Finding the share of Lu replaced by Hf at which LuBi (rock salt) reaches a target density of states near the Fermi level

We look for the share of Lu replaced by Hf at which LuBi (rock salt) has a density of states near the Fermi level of 0.205 states/eV per atom. A difference of 0.008 states/eV per atom is allowed. The runs use PBE in CP2K 2026.2. We can only run the calculation at 0, 6.25, 12.5 and 25 %. No other settings are available.

The first run, at 12.5 %, gives 0.244 states/eV per atom. Too high. With only one point, the direction is unclear. A run at 0 % gives 0.162 states/eV per atom. Fit a straight line to the last two points. It predicts the target at about 6.6 %. So we try 6.25 %, which gives 0.203 states/eV per atom. The value matches 0.205 states/eV per atom within the tolerance, and no further run is needed.

The next table gives every run from this text, from first to last.

| share replaced (%) | DOS within 0.4 eV of the Fermi level (states/eV per atom) |
|---|---|
| 12.5 | 0.244 |
| 0 | 0.162 |
| 6.25 | 0.203 |